### Identifying one of the crystals that contain fluorine with a specified band gap

Target for this search: a band gap of 2.7 eV, within 0.3 eV, among 16 crystals that contain fluorine. The candidates are calculated one by one with optB88-vdW in CP2K 2026.2.

The following table gives the known mean atomic mass of each candidate.

```
candidate   structure  mean atomic mass (u)
NaF         rock salt                  21.0
NaBF4            Cmcm                  18.3
BaIF           P4/nmm                  94.4
La2CF            R-3m                  77.2
Cs2PtH3F3        Fmm2                  57.9
HgF2         fluorite                  79.5
ZrF4             Ccce                  33.4
Cs2PtBr3F3       Fmm2                  84.2
Sn2AsF         Pmn2_1                  82.8
AuSbF4           Cmmm                  65.8
CdF2         fluorite                  50.1
SrF2         fluorite                  41.9
YAgI2F2           R3m                  81.4
AuBiNF           P3m1                 109.7
Cd3Cl4F2       I4/mmm                  57.4
ScZn2Se3F       P-6m2                  61.7
```

The choice is guided by a trend seen in earlier results for crystals that contain fluorine: where the mean atomic mass is higher, the band gap is mostly smaller.

First, SrF2 was calculated, giving 6.7 eV.

The value lies above the target. The next calculation was for YAgI2F2, which has a higher mean atomic mass (81.4 u), and the result was 0.6 eV.

Drawing a straight line through the previous two results pointed to a mean atomic mass of about 67.8 u. Among those left, AuSbF4 (65.8 u) was closest. Its result was 0.4 eV.

For AuSbF4, the result moved in the wrong direction. This shows that the mean atomic mass is not all that matters. The search continues with the remaining candidates. As the value is too low, the search moved to a lower mean atomic mass, choosing CdF2 (50.1 u). The calculation gave 2.9 eV.

The result matches the target of 2.7 eV, so this is the crystal that was looked for. The search took four runs.